### Tuning the minimum direct gap of SnNCl (P3m1) through the strain along [1-100] under uniaxial stress

Our question concerns SnNCl (P3m1): what strain along [1-100] under uniaxial stress brings its minimum direct gap to 2.32 eV, give or take 0.01 eV? To find out, we run GLLB-SC calculations in GPAW. All calculations start from structures that were relaxed with PBE+D3(BJ) in a previous step. You are limited to the settings -3, -2, -1 and 0 %, and no runs can be made at values in between.

We begin with a run at 0 %, which gives 2.23 eV. Run one took an extreme setting and fell short. Settings on one side are all that is left. Trying −2 % gives 2.30 eV. A straight line through the last two runs reaches the target at about −2.6 %. The nearest available setting is −3 %, and it gives 2.32 eV. This result is within the tolerance, which completes the search.

For reference, all of these runs are collected in the following table in the order they were made.

| strain (%) | minimum direct gap (eV) |
|---|---|
| 0 | 2.23 |
| −2 | 2.30 |
| −3 | 2.32 |